The question is which of 11 films that contain tellurium has an ionisation energy of 5.209 eV, within 0.040 eV. I calculated the ionisation energy with PBEsol in GPAW, one candidate at a time. For each candidate, the mean nearest-neighbour distance is already available from earlier calculations:

```
candidate,crystal structure,film,mean nearest-neighbour distance (Å)
CdSiTeC(11-20),P3m1,3.9 Å,2.025
ZnTe(10-10),wurtzite,7.4 Å,2.557
ZnBeTeS(010),Cm,9.7 Å,2.225
AlAgTe2(11-20),P3m1,6.6 Å,2.606
Pb3TeSe2(010),C2/c,19.8 Å,2.990
NaLiGa2Te4(100),I-4,6.8 Å,2.625
BeCd4Te3Se2(010),Cm,8.7 Å,2.513
Sn2TeS(11-20),R-3m,4.3 Å,2.696
BaSrTe2(110),–,"10 Å, Sr at the surface",3.273
MgCdTeS(11-20),R3m,6.5 Å,2.504
Cd2Pb3Te5(100),C2/m,6.4 Å,2.870
```

Looking at earlier results for films that contain tellurium, those with a larger mean nearest-neighbour distance tend to have a lower ionisation energy. I used that to pick candidates.

1. The first calculation is for MgCdTeS(11-20). It gives 5.736 eV.
2. Too high. Moving to a larger mean nearest-neighbour distance, the next candidate is Cd2Pb3Te5(100) (2.870 Å), which gives 4.713 eV.
3. Drawing a straight line through the previous two points, the target should be near a mean nearest-neighbour distance of 2.693 Å. The nearest remaining candidate is Sn2TeS(11-20), at 2.696 Å, which gives 4.795 eV.
4. Too low means going to a smaller mean nearest-neighbour distance. For BeCd4Te3Se2(010) (mean nearest-neighbour distance 2.513 Å) the result is 5.505 eV.
5. A straight-line fit to the last two points suggests a mean nearest-neighbour distance of about 2.589 Å. That makes AlAgTe2(11-20) (2.606 Å) the best remaining pick, and it comes out at 5.177 eV.

This one meets the target of 5.209 eV, so the search ends here after five runs.